### The biaxial strain in the (001) plane required for a target density of CsPbBr3 (cubic perovskite)

Calculations with LDA in Quantum ESPRESSO are used to find the biaxial strain in the (001) plane that brings the density of CsPbBr3 (cubic perovskite) to 5.06 g/cm³, within 0.01 g/cm³. Calculations are available only at the following settings: -0.75, 0, +0.75 and +1.5 %.

The first run, at 0 %, gives 5.00 g/cm³. It is known that stretching a crystal usually lowers its density. As the value is too low, the search moves to −0.75 % and obtains 5.07 g/cm³. The value falls inside the tolerance around the target, 5.06 g/cm³, and the search ends. An interpolation between the runs gives about −0.643 % for exactly 5.06 g/cm³.